# Finding the biaxial strain in the (001) plane at which BaSrZrSnO6 (F-43m) reaches a given band gap

BaSrZrSnO6 (F-43m): which biaxial strain in the (001) plane gives a band gap of 4.41 eV, to within 0.02 eV? Calculations with PBEsol in ABINIT 10.8.3 should answer this. Possible settings for the runs: -0.8, 0, +0.8 and +1.6 % only.

Run 1, at 0 %, gives 4.29 eV. The value is too low, but a single run gives no direction. Tried +0.8 % next and got 4.16 eV.

A straight line through the last two runs reaches the target at about −0.74 %. Nearest available setting is −0.8 %, which gives 4.41 eV. This is close enough to 4.41 eV, so the search ends here, after three runs.

The table below gives every run, in the order carried out.

\begin{tabular}{lr}
\hline
strain (\%) & band gap (eV) \\
\hline
0 & 4.29 \\
0.8 & 4.16 \\
-0.8 & 4.41 \\
\hline
\end{tabular}